Pressure required for a given minimum direct gap in MgS (rock salt)

At which pressure does the minimum direct gap of MgS (rock salt) reach 4.187 eV, within 0.060 eV? This is determined by calculations with PBEsol in VASP. The available settings are limited to 0, 5, 10 and 15 GPa.

The first run is made at 0 GPa. Result: 3.706 eV. 5 GPa was chosen next, because the first run, made at one end of the range, had given a value that was too low and left settings on only one side. It gave 4.171 eV. This falls within the tolerance, so no further settings were tried.